Using PBEsol in VASP, we look for the thickness of a film with (001) faces at which the density of states near the Fermi level of VNi2 (Immm) equals 2.05 states/eV per atom to within 0.05 states/eV per atom. Keep in mind that calculations can be run only at 3.8, 7.5, 11.3 and 15 Å, so the answer has to be one of these settings.

The first run, at 7.5 Å, gives 1.42 states/eV per atom.

This is too low, and one run does not tell us which way to go, so a second run is made at 15 Å. It gives 1.10 states/eV per atom.

The direction was wrong. Going to the other side, to 3.8 Å, gives 2.03 states/eV per atom.

This is within the tolerance, so the search ends here.

The table below lists all of the runs described above, in the order in which they were made.

```
thickness (Å),DOS within 0.2 eV of the Fermi level (states/eV per atom)
7.5,1.42
15,1.10
3.8,2.03
```